Dependence of the bulk modulus of MgSe (wurtzite) on the share of Se replaced by S

At what share of Se replaced by S does the bulk modulus of MgSe (wurtzite) come to 50.69 GPa, within 0.50 GPa? To find out, calculations were run with PET-MAD-S 1.6 in UPET. Calculations are available only at the settings 0, 33.3, 50, 83.3 and 100 %.

Starting at 100 %, the calculation produces 57.74 GPa. First run: extreme setting, value too high. Only the settings on one side remain, so 50 % comes next. Result: 52.25 GPa. The last two results, joined by a straight line, point to about 36 %. Since the nearest available setting is 33.3 %, the next run is made there. It gives 50.62 GPa. This meets the target of 50.69 GPa within the tolerance, and the search concludes after three runs.